## Screening crystals of space group P-62m that contain oxygen for a target mean nearest-neighbour distance

This search looks among 11 crystals of space group P-62m that contain oxygen for one with a mean nearest-neighbour distance of 1.3673 Å, within 0.0300 Å. Candidates are calculated one by one with r2SCAN in VASP.

The table below gives the mean atomic mass of each candidate, which is already known.

```
candidate	mean atomic mass (u)
La3VO6	56.4
La3TiO6	56.1
TiO	31.9
Sc3TiO6	27.9
RbO	50.7
Ba3SrCa2O6	56.3
Y3CrO6	41.5
Sr2H3NO6	24.0
Y3CoO6	42.2
La6TiVO12	56.2
Ba2H3NO6	32.3
```

Earlier results for crystals of space group P-62m that contain oxygen show a trend. Those with a higher mean atomic mass mostly have a larger mean nearest-neighbour distance. We use this to guide the choice.

The search begins with RbO. Its mean nearest-neighbour distance is 2.1560 Å.

Since the value is too high, we move to a lower mean atomic mass. The candidate is Sr2H3NO6 (24.0 u), which gives 1.3408 Å.

The result is close enough to the target of 1.3673 Å. This crystal is the answer, found after two runs.